The task is to find the pressure at which SiGeO4 (P2_12_12) has a band gap of 2.66 eV, within 0.02 eV, using LDA calculations in SIESTA 5.4.2. Before these calculations, the crystal structures had been relaxed with PBE. The calculations can only be run at a fixed set of settings: 0, 2, 4 and 8 GPa.

The search opens at 2 GPa, with a result of 2.77 eV.

This lies above the target. A second run at 4 GPa is needed to find the direction, and it gives 2.87 eV.

The last two points, joined by a straight line, suggest about -0.2 GPa. Taking the nearest setting, 0 GPa, the result is 2.66 eV.

With that, the target of 2.66 eV is met within the tolerance after three runs.